To find the strain along [001] under uniaxial stress at which NiPtGe2 (Pmn2_1) has a mean nearest-neighbour distance of 2.4549 Å, within 0.0006 Å, a series of PBE calculations was run in VASP. Runs can be performed at 0, +1, +2 and +3 %, and at no settings in between.

The first run, at +3 %, gives 2.4596 Å.

At this point the result is too high. It is known that stretching a crystal usually moves its atoms apart. This points the search toward +1 %, where the value is 2.4529 Å.

A straight line through the last two runs reaches the target at about +1.6 %. The nearest available setting is +2 %, which gives 2.4561 Å.

Both neighbouring settings, +1 % and +2 %, miss the tolerance, although the target of 2.4549 Å lies between their results. The search therefore reports +2 % as the closest, with 2.4561 Å. Interpolating linearly between the two results gives an estimate of about +1.6 %.